Among crystals of two elements: which crystal has the shear modulus we need

Which of 10 crystals of two elements has a shear modulus of 8.4 GPa, within 2.0 GPa? We calculate the shear modulus with PBE in VASP, one candidate at a time. From earlier calculations, each candidate has a known mean nearest-neighbour distance. The table collects them.

| candidate | mean nearest-neighbour distance (Å) |
|---|---|
| TiCo (CsCl type) | 2.582 |
| TlCl (rock salt) | 3.263 |
| SrCl2 (Pnnm) | 2.920 |
| AgPd3 (Cu3Au type) | 2.819 |
| LaIn3 (Cu3Au type) | 3.390 |
| ZnTe (rock salt) | 2.886 |
| EuS (rock salt) | 2.920 |
| AgSn2 (fluorite) | 2.947 |
| AlSb (Cmcm) | 2.811 |
| AlSb (wurtzite) | 2.696 |

Earlier results for crystals of two elements show that those with a larger mean nearest-neighbour distance mostly have a lower shear modulus. We use this to guide the choice. First candidate: AgSn2. Its shear modulus is 2.8 GPa. That is too low. So next we pick a crystal with a smaller mean nearest-neighbour distance: ZnTe, at 2.886 Å. It gives 20.0 GPa. We are above the target. So we look for a larger mean nearest-neighbour distance. SrCl2, at 2.920 Å, gives 7.9 GPa. Target met: SrCl2 comes out at 7.9 GPa. In total we made three runs.